The task is to set the share of Ho replaced by Y so that the density of HoN (rock salt) is 9.57 g/cm³, give or take 0.20 g/cm³. We use PBEsol calculations in the unnamed plane-wave code. Only the following settings are possible for the runs: 0, 25, 50, 75 and 100 %.

We start at 0 %. The result is 10.70 g/cm³.

The search started at one end of the range, and the result was too high. That leaves only the settings on one side. I chose 25 % for the next run. The result was 9.49 g/cm³.

This result is within the tolerance. The search took two runs in total.

Between the runs, interpolation gives about 23.3 % for exactly 9.57 g/cm³.